Finding the pressure that gives FeNiPt2 (P4/mmm) a chosen lattice parameter c

Using SevenNet-l3i5 in SevenNet 0.13.0, we look for the pressure that brings the lattice parameter c of FeNiPt2 (P4/mmm) to 3.682 Å, within 0.002 Å. We treat the settings as a discrete list: 0, 1.5, 3 and 4.5 GPa. A run at any value outside this list is not possible.

A first calculation at 3 GPa gives 3.662 Å.

The value so far is too low. Since pressure usually shortens the lattice parameters, we move to 0 GPa, which gives 3.681 Å. This is within the tolerance, so the search stops here.